Search over pressure for a target density of states near the Fermi level of TaVSe5 (I4mm)

Calculations with PBEsol in GPAW 26.7.0 are used to find the pressure at which the density of states near the Fermi level of TaVSe5 (I4mm) comes to 0.571 states/eV per atom, within 0.005 states/eV per atom. Only the settings 0, 1.5, 3, 4.5 and 6 GPa are available for the runs.

A first run was made at 0 GPa, giving 0.664 states/eV per atom. The first run used an extreme setting and gave too high a value. The search can therefore proceed in one direction only, and 1.5 GPa is selected next. The result is 0.639 states/eV per atom. The linear estimate based on the last two runs is about 5.6 GPa. Since 6 GPa is the nearest available setting, it was chosen, giving 0.572 states/eV per atom. As the target is reached within the tolerance, the search is stopped. Three runs were made in all.

All completed runs are given in the following table, listed in the order in which they were made.

\begin{tabular}{lr}
\hline
pressure (GPa) & DOS within 0.2 eV of the Fermi level (states/eV per atom) \\
\hline
0 & 0.664 \\
1.5 & 0.639 \\
6 & 0.572 \\
\hline
\end{tabular}